Using VASP with PBEsol, the workflow calculates the effective hole mass of 13 crystals that contain lithium one by one until it finds a value of 0.4 mₑ, within 0.1 mₑ. The following table gives the minimum direct gap of the candidates, taken from calculations made earlier.

```
candidate    structure  minimum direct gap (eV)
SrLi2TaNbO7       I4mm                      2.0
Li3VTe3S           R3m                      1.2
LiCuCl2         P4/mmm                      1.5
Li8SO3           P-42m                      2.6
Li2CuPS4           I-4                      2.1
LiTaSe3            R3c                      0.7
LiScO2        P4_12_12                      4.3
Li2GeN2         I4/mmm                      2.2
Cs2LiInCl6      P4/mmm                      1.3
Li2TaPO6            R3                      4.0
LiGaS2          Pmn2_1                      1.5
Li2Ga2TeSe3         C2                      2.0
Li8GeSnO8         Amm2                      3.2
```

In earlier results for crystals that contain lithium, crystals whose minimum direct gap is larger mostly have an effective hole mass that is larger, which serves as a guide for the selection.

1. Starting the search, LiCuCl2 is calculated first and gives 1.8 mₑ.
2. This is too high, so the next candidate should have a smaller minimum direct gap. The choice is Li3VTe3S, whose minimum direct gap is 1.2 eV, and it gives 0.8 mₑ.
3. With the last result too high, LiTaSe3 is chosen next for its smaller minimum direct gap of 0.7 eV. Its calculation gives 0.3 mₑ.

Since the result lies within the tolerance around the target of 0.4 mₑ, this crystal is the one sought, and the search is complete.